### Which share of Zn replaced by Al gives the wanted lattice parameter a for Zn2TeSe (P3m1)

This search looks for the share of Zn replaced by Al that gives Zn2TeSe (P3m1) a lattice parameter a of 4.2834 Å. The tolerance is 0.0070 Å. Each run uses r2SCAN in GPAW. Settings are fixed in advance. They are 0, 5.56, 12.5 and 25 %, and runs are possible at these only.

The search starts at 0 %. The result is 4.1486 Å.
Run one sat at the edge of the available settings. It came out too low. The remaining candidates all lie on one side. Next is 12.5 %. Its value is 4.1885 Å.
Right direction, too small a step. The search continues at 25 %. It gives 4.2816 Å.
This is within the tolerance. The search ends.